Using VASP 6.6.1 with PBE, we search for the biaxial strain in the (0001) plane at which the volume per atom of Zn12WMo (R-3m) equals 15.30 Å³, allowing 0.05 Å³. Runs can be performed at -4.5, -3, -1.5 and 0 %, but not at any intermediate setting.

A first run at 0 % gives 16.38 Å³. The result so far is too high. Since stretching a crystal usually gives it more volume, we move to −3 %, which gives 15.66 Å³. Drawing a straight line through the latest two points puts the target near −4.5 %. At −4.5 %, the closest setting, the result is 15.31 Å³. The result falls within the tolerance, and no further runs are needed.

All the runs described above appear in the following table, in the order in which they were made.

```
strain (%),volume per atom (Å³)
0,16.38
-3,15.66
-4.5,15.31
```